The uniaxial stress of In2BSb3 (Imm2) depends on the strain along [001] under uniaxial stress. We seek the setting that gives 1.6 GPa, within 0.2 GPa, using calculations with r2SCAN in VASP 6.6.1. Calculations are available only at the following settings: -2.4, -1.2, +1.2 and +2.4 %.

Starting at +1.2 %, we obtain 0.8 GPa.

As the value found so far is too low and more stretching needs more tensile stress, the search continues with +2.4 %. The result at this setting is 1.6 GPa.

This value is close enough to 1.6 GPa, and the search is complete after two runs.